At which biaxial strain in the (010) plane does the density of ZrSnO4 (Cmmm) equal 6.38 g/cm³, within 0.02 g/cm³? PBEsol calculations in VASP are used to answer this. Runs are available at -3, -2, -1 and 0 % and at no intermediate or further settings.

Starting at −2 %, the calculated value is 6.26 g/cm³. The result so far is too low. Since stretching a crystal usually lowers its density, the next run used −3 %, which gave 6.37 g/cm³. Since this is close enough to 6.38 g/cm³, the search is complete.